Which of 16 crystals that contain indium has a band gap of 2.15 eV, give or take 0.10 eV? To answer this, we calculate the band gap of one candidate after another, using HSE06@PBE in GPAW 26.7.0. The crystal structures used here had been relaxed beforehand with PBEsol.

We can use the mean atomic mass, which is already known for all candidates, and which the table below lists.

| candidate | structure | mean atomic mass (u) |
|---|---|---|
| CsInBrCl | P4mm | 91 |
| AlInAsP | Pmn2_1 | 62 |
| In2HgTe4 | I-4 | 134 |
| Al3GaIn4As4P4 | P1 | 65 |
| KSrIn3P4 | P-43m | 66 |
| Zn2Al2GaInO8 | C2/m | 36 |
| Al5In2Sb4AsP2 | Cm | 71 |
| Al2In2SeS3 | Pm | 57 |
| Ga4In2AsP5 | Cm | 62 |
| Al3Ga3InAs7 | Cm | 66 |
| AlGa2In2As5 | P1 | 77 |
| Al5InP6 | Pmm2 | 36 |
| AlGa2InO6 | P-3m1 | 38 |
| AlGaInAs3 | C222_1 | 73 |
| InAlSb2 | P-4m2 | 96 |
| GaIn5P6 | P-4m2 | 69 |

We can guide the search with a trend seen in earlier results for crystals that contain indium: where the mean atomic mass is higher, the band gap is mostly smaller.

We begin the search with KSrIn3P4, obtaining a band gap of 0.92 eV.

That falls short of the target, so we move to Al5InP6, which has a lower mean atomic mass of 36 u. The calculation gives 2.12 eV.

This matches the target of 2.15 eV, so the search stops after two runs.